## Adjusting pressure to reach a target linear thermal expansion coefficient at 300 K in Au (fcc)

Target for this search: a linear thermal expansion coefficient at 300 K of 11.46 ×10⁻⁶/K for Au (fcc), within 0.20 ×10⁻⁶/K, set by choosing the pressure. The runs are done with PBEsol in Quantum ESPRESSO. For now, the runs are limited to the settings 0, 3, 6 and 12 GPa.

The first run, at 12 GPa, gives 9.57 ×10⁻⁶/K. Too low at the extreme setting means the remaining settings are all on one side. The next run uses 6 GPa and returns 11.42 ×10⁻⁶/K. This lies within the tolerance, so the search ends here.